# Which of the films with (100) faces has the minimum direct gap I was after

To find which of 12 films with (100) faces reaches a minimum direct gap of 0.7 eV (within 0.1 eV), I ran PBEsol in VASP 6.6.1 on one candidate after another. I collected the mean nearest-neighbour distance of the candidates from earlier calculations in this table:

```
candidate	crystal structure	film	mean nearest-neighbour distance (Å)
Sr4As2O(100)	I4/mmm	9.6 Å	2.72
AlGa4AsP4(100)	Imm2	5.8 Å	2.35
KCu3S2(100)	C2/m	19.8 Å	2.37
Ta2O5(100)	Pmmn	5.8 Å	1.90
Hf3Sn2O10(100)	–	9 Å, Sn at the surface	2.07
Sc2AlN3(100)	C2/m	9.2 Å	2.04
Si2CN4(100)	Aea2	11.0 Å	1.48
Ga5As4P(100)	Imm2	7.9 Å	2.39
GaAlN2(100)	Pmn2_1	4.7 Å	1.84
AlIn2Cu3O6(100)	C2/m	7.0 Å	1.85
Mg3Zn2HgO6(100)	C2	4.9 Å	1.91
Al5AsP4(100)	I-4	13.1 Å	2.35
```

Among films with (100) faces, a larger mean nearest-neighbour distance has mostly gone with a smaller minimum direct gap in earlier results. I relied on that when picking candidates.

I started with GaAlN2(100), which gives 1.6 eV.

With the value too high, the next candidate is Hf3Sn2O10(100), with a larger mean nearest-neighbour distance (2.07 Å). It yields 0.8 eV.

So this crystal is the answer, after two runs.